Screening sulfur-doped crystals for a target change in volume per atom

We have 12 sulfur-doped crystals and want one with a change in volume per atom of 5.0 %, allowing 0.3 %. Calculations with PBEsol in VASP 6.6.1 are made for one candidate at a time. Earlier calculations give the following values of distance to the site's neighbours for the candidates.

```
candidate    crystal structure                     defect  mean distance to neighbours (Å)
MoB2                    P6/mmm  S-doped, cell of 24 atoms                           2.0110
Mg3VN3                    Cmcm  S-doped, cell of 28 atoms                           2.1847
MgCr5Se8                 F-43m  S-doped, cell of 28 atoms                           2.4063
CrH12IN4Cl2               C2/m  S-doped, cell of 40 atoms                           2.2166
BC2N                      Pmm2  S-doped, cell of 32 atoms                           1.8819
GaP                   wurtzite  S-doped, cell of 36 atoms                           2.4340
LuNi2B2C                I4/mmm  S-doped, cell of 30 atoms                           1.6787
OsSe2                     Pa-3  S-doped, cell of 24 atoms                           2.4211
Ti2MoCN2                 P-6m2  S-doped, cell of 24 atoms                           2.3072
Hf2Ti2CN3               P4/mmm  S-doped, cell of 32 atoms                           2.3953
In3SbAsP                    Pm  S-doped, cell of 24 atoms                           2.6547
Si3Ge3N8                  R-3m  S-doped, cell of 28 atoms                           2.2231
```

A useful guide comes from earlier results for sulfur-doped crystals. Those with a larger distance to the site's neighbours mostly have a smaller change in volume per atom, so we pick candidates with this in mind. Starting with S-doped BC2N, we obtain 6.0 %. The result is above the target. We therefore try S-doped MoB2, with a larger distance to the site's neighbours of 2.0110 Å, and obtain 10.7 %. The value for S-doped MoB2 lies further from the target, which the rule of thumb did not predict. So the distance to the site's neighbours is not all that matters, and we go on. Since we are above the target, we choose a crystal with a larger distance to the site's neighbours. S-doped GaP, at 2.4340 Å, gives 0.3 %. A straight line through the last two results puts the target at a distance to the site's neighbours of about 2.2428 Å. Among the crystals left, S-doped Si3Ge3N8 comes nearest, with 2.2231 Å, and it gives 4.9 %. This crystal meets the requirement, which completes the search.